## Tuning the minimum direct gap of WMoSeS3 (P3m1) by biaxial strain in the (0001) plane

The minimum direct gap of WMoSeS3 (P3m1) is to reach 1.31 eV, within 0.01 eV, by a suitable choice of biaxial strain in the (0001) plane. Calculations with PBE+D3(BJ) in GPAW find it. The available settings are limited to -2.25, -1.5, -0.75 and 0 %.

We begin at 0 % and obtain 1.12 eV. Result of the first run: too low, at the end of the range. Hence the search continues on the one remaining side, with −1.5 %, which gives 1.31 eV. This matches 1.31 eV within the tolerance, which ends the search.